There are 11 crystals of space group C2 to choose from. The aim is a band gap of 5.41 eV, within 0.20 eV. Candidates are calculated one after the other with HSE06@PBE in GPAW. The structures used here come from an earlier relaxation with r2SCAN.

Below, the candidates appear with their known mean atomic mass.

| candidate | mean atomic mass (u) |
|---|---|
| LaTa2AlS8 | 65.4 |
| Na3LiNb4O12 | 32.0 |
| Ge2SnO6 | 40.0 |
| Mg2Cd2HgTe3Se2 | 101.5 |
| Sn2TeS3 | 76.9 |
| Mg2Cd2HgSe5 | 86.9 |
| YInSi2O7 | 33.8 |
| Ga2In3P5 | 63.9 |
| Si3Ge2SnN8 | 32.9 |
| Mg2Cd3Sn3O8 | 54.4 |
| Mg2Cd2HgTeSe4 | 91.8 |

Among crystals of space group C2, a higher mean atomic mass mostly goes with a smaller band gap. We use this to guide the search.

The first candidate is LaTa2AlS8. Its band gap comes out as 1.61 eV. The result lies below the target. We therefore turn to a crystal with a lower mean atomic mass: Na3LiNb4O12, at 32.0 u. Its value is 5.75 eV. A straight line through the two latest results suggests a mean atomic mass of about 34.7 u. Since YInSi2O7 lies nearest, at 33.8 u, it is calculated next. The value is 5.50 eV. The result matches the target of 5.41 eV. This crystal is the one sought.